This section determines the biaxial strain in the (001) plane at which the in-plane stress of LiInO2 (P4/nmm) equals -2.4 GPa to within 0.3 GPa, using LDA calculations in SIESTA 5.4.2. Only the settings -1.5, -0.75, +0.75 and +1.5 % are accessible to the calculations.

The first run, at +1.5 %, gives 2.6 GPa.

The current value is too high. It is known that more stretching needs more tensile stress. The search therefore moves to -0.75 %, which yields -1.5 GPa.

The straight line through the two most recent results meets the target at roughly -1.24 %. At -1.5 %, the nearest setting that can be used, the calculation gives -3.0 GPa.

Neither -1.5 % nor -0.75 % gives a result within the tolerance, although they are neighbouring settings and the target, -2.4 GPa, lies between their results. The closest result is -3.0 GPa, for -1.5 %. A linear estimate places the target at about -1.20 %.